# On the biaxial strain in the (0001) plane at which TiAs (P6_3/mmc) attains a set density

The search concerns TiAs (P6_3/mmc): which biaxial strain in the (0001) plane gives a density of 5.780 g/cm³, within 0.010 g/cm³? It is carried out with PBE in GPAW. Runs can be performed at the following settings only: -2, -1, 0, +1 and +2 %.

At −1 %, the first result is 5.906 g/cm³. So far the result is too high. It is known that stretching a crystal usually lowers its density. The next setting was therefore +1 %, which gave 5.779 g/cm³. The target is reached within the tolerance, and the search is stopped.